Out of 12 films that contain arsenic we seek one whose work function is 4.057 eV to within 0.040 eV, computing the work function for one candidate at a time with PBE in GPAW.

The following values of mean nearest-neighbour distance come from earlier calculations on the candidates.

| candidate | crystal structure | film | mean nearest-neighbour distance (Å) |
|---|---|---|---|
| NbSiAs(100) | P4/nmm | 7.0 Å | 2.58 |
| LaIr2As2(110) | P4/nmm | 4.3 Å | 2.50 |
| NbAsP(100) | C2/m | 12.1 Å | 2.57 |
| SrPd2As2(100) | P4/nmm | 6.7 Å | 2.66 |
| Mo4AsC3(10-10) | – | 10 Å, As at the surface | 2.19 |
| YAs(001) | rock salt | 17.5 Å | 2.88 |
| YScAs2(001) | – | 12 Å, Sc at the surface | 2.78 |
| Tl2BiAs(110) | – | 9 Å, Bi at the surface | 2.76 |
| GeAs(100) | I4mm | 13.1 Å | 2.52 |
| Ti2GaAs3(11-20) | P-6m2 | 5.4 Å | 2.51 |
| Al3SbAs2(010) | Imm2 | 6.3 Å | 2.51 |
| CrAs(010) | Pnma | 7.2 Å | 2.46 |

The choice of candidates is guided by a trend seen in earlier results for films that contain arsenic: where the mean nearest-neighbour distance is larger, the work function is mostly smaller. GeAs(100) is calculated first, and its work function is 4.780 eV. Since the value is too high, the next crystal should have a larger mean nearest-neighbour distance. The choice is YScAs2(001), at 2.78 Å, and it yields 4.439 eV. The value is too high, so the search turns to a larger mean nearest-neighbour distance: YAs(001), at 2.88 Å, gives 4.075 eV. This crystal is the one that was looked for, so the search ends here.